Which of the 9 crystals that contain nitrogen has a mean nearest-neighbour distance of 2.250 Å? A result within 0.010 Å is accepted, and the mean nearest-neighbour distance is obtained for each candidate separately from RPBE calculations in ABINIT 10.8.3.

The mean atomic mass of each candidate is already known and is listed below.

| candidate | mean atomic mass (u) |
|---|---|
| InN (wurtzite) | 64.41 |
| ScAlN2 (P-6m2) | 24.99 |
| NbN (WC type) | 53.46 |
| NbN (NiAs type) | 53.46 |
| Al2PN (P3m1) | 24.74 |
| GaAlN2 (P-4m2) | 31.18 |
| YAlN2 (P-6m2) | 35.98 |
| B2PN (P3m1) | 16.65 |
| ScInN2 (P3m1) | 46.95 |

Earlier results for crystals that contain nitrogen show a tendency for a higher mean atomic mass to go with a larger mean nearest-neighbour distance, and this tendency guides the search. A first calculation is made for ScAlN2, giving 2.053 Å. The value lies below the target. A candidate with a higher mean atomic mass is therefore needed, and ScInN2, with 46.95 u, is calculated, giving 2.147 Å. A value below the target calls for a crystal with a higher mean atomic mass. The choice falls on NbN (WC type) (53.46 u), which yields 2.246 Å. Since the target of 2.250 Å is met within the tolerance, this crystal is taken as the answer.